Which of these 16 crystals that contain silicon has a maximum zone-centre phonon frequency without LO shift of 334.71 cm⁻¹, within 20.00 cm⁻¹? I calculated the maximum zone-centre phonon frequency without LO shift with LDA in VASP 6.6.1, one candidate at a time. I had the mean atomic mass for every candidate beforehand. Here it is:

| candidate | structure | mean atomic mass (u) |
|---|---|---|
| Si2Ge3Sn | I-4m2 | 65 |
| SiGe | wurtzite | 50 |
| Si3Ge | P2/m | 39 |
| SiGe | P6_3/mmc | 50 |
| MgSiAs2 | I-42d | 51 |
| CaCdSi2O6 | C2/c | 30 |
| ZrBeSi | P6_3/mmc | 43 |
| SiGeSn2 | Pmm2 | 85 |
| TiSi | Cmmm | 38 |
| SiC | zinc blende | 20 |
| CoSi2 | fluorite | 38 |
| TiVSi2 | Pmmm | 39 |
| OsSi | CsCl type | 109 |
| PdPtSi2 | Pmn2_1 | 89 |
| Co2RuSi | Heusler | 62 |
| TiSiO4 | Cmmm | 23 |

Among crystals that contain silicon, a higher mean atomic mass has mostly gone with a lower maximum zone-centre phonon frequency without LO shift in earlier results, so I let that guide which candidate to try.

The search starts at ZrBeSi, whose maximum zone-centre phonon frequency without LO shift is 684.47 cm⁻¹. Too high. I moved to SiGeSn2, whose mean atomic mass is higher at 85 u, and got 344.12 cm⁻¹. This crystal is the match, and the search is finished after two runs.